# Notes on strain along [100] under uniaxial stress and the target volume per atom of Fe3Mo3Ge2 (Pmmm)

Question: at which strain along [100] under uniaxial stress does the volume per atom of Fe3Mo3Ge2 (Pmmm) reach 13.79 Å³, within 0.01 Å³? Calculations with PBE in VASP are used to find out. We can set up runs at -4.5, -3, -1.5 and 0 % and at no other setting.

First run at −4.5 %: 13.75 Å³.

So far the value is too low. Known from physics: stretching a crystal usually gives it more volume. Next run uses −3 % and gives 13.79 Å³.

Close enough to 13.79 Å³. Stopped after two runs.